### Lattice parameter c of Sr6TeCN2 (P4/mmm) as a function of pressure

For Sr6TeCN2 (P4/mmm), the pressure that gives a lattice parameter c of 9.9872 Å within 0.0200 Å is determined with PBEsol, using VASP. No settings other than 0, 2, 4 and 6 GPa can be used for runs.

The initial calculation is performed at 4 GPa and yields 9.8754 Å.

Because pressure usually shortens the lattice parameters, and the value so far is too low, the search was moved to 2 GPa. A value of 9.9739 Å was found. With this, 9.9872 Å is reached within the tolerance, and no further setting is tried.